Screening crystals of space group P-3 by formation energy

Here we search 9 crystals of space group P-3 for a formation energy of -0.4874 eV/atom, to within 0.0800 eV/atom. Each candidate is calculated in turn with PBE, using VASP.

Each candidate's mean atomic mass is already available. Here they are.

| candidate | mean atomic mass (u) |
|---|---|
| Y2Mn12As7 | 64.83 |
| TiV2Ni3 | 54.30 |
| TiTl2As2S6 | 72.62 |
| Ca2Co12As7 | 62.47 |
| K2SnAs2S6 | 49.01 |
| SrLi2MgP2O8 | 22.55 |
| Li2MgPbP2O8 | 31.09 |
| K2Si2Pb2O7 | 50.83 |
| Ti7Cr2Ni9 | 53.74 |

For crystals of space group P-3, earlier data suggest the mean atomic mass and the formation energy mostly rise together: a higher mean atomic mass usually means a higher formation energy. This steers the search.

First up is K2Si2Pb2O7, which gives -2.1404 eV/atom. Since the value falls short, we turn to TiTl2As2S6, with a higher mean atomic mass of 72.62 u. The result is -0.5408 eV/atom. This crystal meets the target, so the search is done.